## Biaxial strain in the (001) plane needed for a given phonon-limited electron mobility at 300 K normal to the strained plane in MgZnSe2 (P-4m2)

Which biaxial strain in the (001) plane gives MgZnSe2 (P-4m2) a phonon-limited electron mobility at 300 K normal to the strained plane of 418.9 cm²/(V s), within 1.0 cm²/(V s)? Runs with r2SCAN in VASP settle it. The mobility also draws on other calculations: HSE06 bands from VASP, and GGA electron–phonon couplings from Quantum ESPRESSO. The available settings are 0, +0.75, +1.5 and +2.25 %, and no others can be run.

First run: 0 %, result 439.3 cm²/(V s).

Starting at the extreme setting left a value that is too high. Every remaining setting lies on one side. The next run uses +0.75 % and gives 432.1 cm²/(V s).

A linear estimate from the last two runs puts the target near +2.13 %. The closest setting, +2.25 %, gives 411.6 cm²/(V s).

A straight line through the two latest runs points to about +1.72 %. The run at +1.5 %, closest to it, gives 418.3 cm²/(V s).

That result is close enough to 418.9 cm²/(V s). The search stops after four runs.